Calculations in VASP with PBE+rVV10L are used here. They should find the strain along [001] under uniaxial stress at which Cd2WMoO8 (P2) reaches a density of 6.821 g/cm³, within 0.004 g/cm³. Each run must use one of the listed settings. These are -2.4, -1.2, 0, +1.2 and +2.4 %.

At 0 %, the first run gives 6.833 g/cm³. We know that stretching a crystal usually lowers its density. The current value is too high. This points to +1.2 % as the next setting. The result is 6.811 g/cm³. The search ends without a match. Settings 0 % and +1.2 % are neighbours, and 6.821 g/cm³ falls between their results. Both miss the tolerance. Of the two, +1.2 % comes closest at 6.811 g/cm³. Linear interpolation puts the target near +0.7 %.